## The search for a given ionisation energy among films with (001) faces that contain oxygen

The aim is to identify which of 13 films with (001) faces that contain oxygen has an ionisation energy of 8.80 eV, to within 0.20 eV. The ionisation energy is calculated with HSE06@PBE in GPAW, one candidate at a time. Prior to these calculations, the crystal structures were relaxed with PBE.

Previous calculations have established the band gap of each candidate. The table below presents these values.

| candidate | crystal structure | film | band gap (eV) |
|---|---|---|---|
| ZnSn2O5(001) | Cmcm | 15.6 Å | 2.212 |
| HfGeO4(001) | I4_1/a | 10.6 Å | 5.353 |
| GeO2(001) | Pa-3 | 9.5 Å | 3.639 |
| NaBiO2(001) | C2/c | 9.6 Å | 2.970 |
| Ag2CO3(001) | P2_1/m | 5.0 Å | 2.904 |
| SnO2(001) | rutile | 9.7 Å | 2.017 |
| ZrO2(001) | P2_1/c | 8.0 Å | 5.841 |
| Hf3W2O10(001) | – | 8 Å, W at the surface | 1.485 |
| AlPO4(001) | P2_1 | 4.5 Å | 7.358 |
| Ba2SnO4(001) | I4/mmm | 6.7 Å | 3.597 |
| Mg2ZnO3(001) | Immm | 9.1 Å | 2.982 |
| BaO2(001) | I4/mmm | 10.4 Å | 4.119 |
| SiO2(001) | rutile | 6.7 Å | 4.289 |

In selecting candidates, use is made of the observation, based on earlier results for films with (001) faces that contain oxygen, that a larger band gap is mostly associated with a higher ionisation energy. The first candidate is SiO2(001), with an ionisation energy of 8.35 eV. Since the result falls short of the target, the next candidate is chosen with a larger band gap. This is HfGeO4(001), with a band gap of 5.353 eV, and its calculation yields 8.85 eV. As this value is within the tolerance of the target, the search is concluded, and this crystal is the one sought.